### Searching crystals of space group Pmma for a wanted effective hole mass

This search asks which of 13 crystals of space group Pmma reaches an effective hole mass of 0.214 mₑ, within 0.050 mₑ. We use r2SCAN in VASP and calculate one candidate at a time.

Earlier calculations already give the band gap of each candidate, as listed in the following table.

```
candidate  band gap (eV)
AgHgSCl              1.7
LuHfNO2              1.5
YHfNO2               1.3
Sr2SiGeO6            1.7
HfSnO4               3.5
AgHgSI               1.6
YZrNO2               1.3
AlHgNO               2.3
Si5Ge                0.8
LaTiNO2              1.1
NaLaZr2O6            4.1
LuZrNO2              1.4
Li2BiSbO4            0.7
```

For crystals of space group Pmma, earlier results show that the band gap and the effective hole mass mostly rise together, so that a larger band gap goes with a larger effective hole mass. We used this trend to pick the next candidate. The calculation for LuZrNO2, the first candidate, gives 0.535 mₑ. That is too high. The next candidate should have a smaller band gap, so we choose LaTiNO2, with 1.1 eV, and obtain 0.498 mₑ. Since we are above the target, we look for a smaller band gap. For Si5Ge it is 0.8 eV, and the result is 0.202 mₑ. That matches the target of 0.214 mₑ, and so this crystal is the one sought. The search took three runs in total.